## SrZrAl2O6 (R32): pressure required for a given band gap

The pressure is sought at which SrZrAl2O6 (R32) has a band gap of 5.59 eV (tolerance 0.01 eV). Runs are done with HSE06@PBE in GPAW 26.7.0. Prior to these calculations, all structures had been relaxed with PBEsol. Calculations are restricted to the settings 0, 4, 8 and 16 GPa.

Run 1 at 0 GPa: 5.56 eV.

Setting 4 GPa was chosen next. The first run, at the end of the available range, had given a value below the target, which leaves only settings on one side. The run with 4 GPa gives 5.59 eV.

This agrees with the target within tolerance, which ends the search.